Among 11 crystals that contain selenium, we look for one whose density comes to 7.5 g/cm³, allowing 0.1 g/cm³. The density is obtained with PET-OMat-S in UPET 0.3.1, candidate by candidate.

The following table gives the mean atomic mass, known already, for all candidates.

\begin{tabular}{lr}
\hline
candidate & mean atomic mass (u) \\
\hline
Pb5SeS4 (Immm) & 124 \\
HgPbSeS (P4/mmm) & 130 \\
Sr2FeWSe6 (Fm-3m) & 89 \\
Li3SbSe3 (R-3) & 54 \\
GeSn2Te2Se (P3m1) & 107 \\
Rb4MoSe4 (P-43m) & 84 \\
CsBiP2Se6 (P2\_1) & 88 \\
Sn3SeS2 (Immm) & 83 \\
Cu4Te3Se (P-6m2) & 89 \\
InCuSeS (P1) & 72 \\
Cu3AgP4Se4 (Pm) & 62 \\
\hline
\end{tabular}

Earlier results for crystals that contain selenium show that those with a higher mean atomic mass mostly have a higher density. This trend guides the choice of candidates.

The search starts with Li3SbSe3. Its density is 3.8 g/cm³. The result lies below the target. The next candidate therefore has a higher mean atomic mass, namely GeSn2Te2Se at 107 u, and gives 5.9 g/cm³. Since the value falls short of the target, the search moves to HgPbSeS, whose mean atomic mass of 130 u is higher. Its result is 8.3 g/cm³. Fitting a straight line to the last two results gives about 122 u as the mean atomic mass for the target. With 124 u, Pb5SeS4 is the nearest candidate left, and it comes out at 7.5 g/cm³. This crystal is the one sought, and the search ends after four runs.